# Finding the biaxial strain in the (010) plane that gives MgCd5S6 (Cm) a set density

The density of MgCd5S6 (Cm) depends on the biaxial strain in the (010) plane. We look for the setting that gives 4.59 g/cm³, within 0.01 g/cm³. Each run uses PBEsol in the unnamed code. Only a fixed set of settings is available: -3.6, -2.4, -1.2 and 0 %.

At 0 % the calculation gives 4.43 g/cm³. Physics points the way here: stretching a crystal usually lowers its density. With the value too low, we pick -1.2 %. The result is 4.48 g/cm³. The linear estimate from the last two runs is about -3.8 %. The nearest setting we can use is -3.6 %. The result is 4.59 g/cm³. This lies within the tolerance of the target, so the search ends.

Read the table from top to bottom to follow the runs as they happened.

| strain (%) | density (g/cm³) |
|---|---|
| 0 | 4.43 |
| -1.2 | 4.48 |
| -3.6 | 4.59 |